# Target band gap of BN (zinc blende): scan over strain along [110] under uniaxial stress

We searched for the strain along [110] under uniaxial stress that brought the band gap of BN (zinc blende) to 4.294 eV, within 0.020 eV, using LDA calculations in PySCF 2.15.1. The geometries came from an earlier relaxation with PBEsol. Runs could be carried out only at -3, -2, -1 and 0 %.

The first run, at 0 %, gave 4.444 eV. The opening run sat at one end of the range of settings, and its result was too high. That left settings on one side only, and the run at −2 % that followed gave 4.254 eV. Because the runs at −2 % and 0 % lay on either side of the target, the calculation was repeated at −1 %, between them, giving 4.353 eV. We found no available setting that gave 4.294 eV within the tolerance. The target fell between the results of the adjacent settings −2 % and −1 %, with −2 % the closer at 4.254 eV. A linear estimate put the crossing near −1.6 %.